Goal for NbMoTe2Se2 (P-6m2): find the biaxial strain in the (0001) plane at which its strain normal to the plane reaches 1.929 %, within 0.100 %. We calculate this with rev-vdW-DF2 in VASP. The available settings are limited to -2, -1, +1 and +2 %, and the answer must be sought among these.

Starting point +2 %, result -0.917 %. -1 % is the next setting to try, since the current value is too low and a crystal that is stretched in a plane usually gets thinner across it. It comes out at 0.810 %. Drawing a straight line through the last two points puts the target near -2.9 %. So next is -2 %: 1.859 %. That is within the tolerance, so the search stops here after three runs.